## On the share of Ba replaced by Sr required for a given volume per atom of Ba3Nb2O8 (R-3m)

This problem asks for the share of Ba replaced by Sr that brings the volume per atom of Ba3Nb2O8 (R-3m) to 16.099 Å³, within 0.080 Å³. Each run is a PBEsol calculation in VASP. The settings for which runs can be made are limited to 0, 33.3, 66.7 and 100 %. Values between or beyond these cannot be calculated.

The first run, at 0 %, gives 16.962 Å³. The first run, at the extreme setting, gave a value that was too high, which leaves only one direction open. The run at 33.3 % comes next and yields 16.593 Å³. A straight line through the last two runs reaches the target at about 78 %. The nearest available setting is 66.7 %, which gives 16.053 Å³. This lies within the tolerance of the target value, and no further runs are needed.

The runs described above are listed in the table below, in the order in which they were carried out.

| share replaced (%) | volume per atom (Å³) |
|---|---|
| 0 | 16.962 |
| 33.3 | 16.593 |
| 66.7 | 16.053 |